We look for a crystal among 9 crystals of three elements whose linear thermal expansion coefficient at 300 K is 7.7 ×10⁻⁶/K, to within 0.6 ×10⁻⁶/K. Each candidate is calculated in turn with PBEsol, using Quantum ESPRESSO. Previous calculations have established the Debye temperature of each candidate. These values are collected here.

| candidate | structure | elastic Debye temperature (K) |
|---|---|---|
| CsCdCl3 | cubic perovskite | 215 |
| GaAl3As4 | P-4m2 | 367 |
| Nb2MoB6 | R-3m | 835 |
| NaYSe2 | R-3m | 275 |
| CsCdF3 | cubic perovskite | 273 |
| Rb3KBr4 | Pm-3m | 145 |
| AlCuRh2 | P4/mmm | 433 |
| Be4Te3S | P-43m | 379 |
| Nb2VB6 | R-3m | 944 |

Since earlier results for crystals of three elements show that a higher Debye temperature mostly goes with a smaller linear thermal expansion coefficient at 300 K, the Debye temperature serves as a guide in this search.

We start with AlCuRh2, which gives 9.1 ×10⁻⁶/K.

Since the value is too high, the next candidate is Nb2MoB6, with a higher Debye temperature of 835 K. Its result is 8.3 ×10⁻⁶/K.

Since this is within the tolerance of the target, no further crystals need to be examined.